### Setting the strain along [0001] under uniaxial stress to reach a chosen volume per atom in WMoN2 (P6_3/mmc)

We want to find the strain along [0001] under uniaxial stress at which the volume per atom of WMoN2 (P6_3/mmc) reaches 9.989 Å³, within 0.007 Å³. We answer this with calculations using PBEsol in VASP. Only the following settings are possible for the runs: -1.5, -0.75, 0, +0.75 and +1.5 %.

The first run is at 0 %. It gives 9.918 Å³. The result was too low, so the setting had to change. From physics, stretching a crystal usually gives it more volume. This points to +1.5 %, which gave 9.991 Å³. So the target of 9.989 Å³ is met within the tolerance. It took two runs.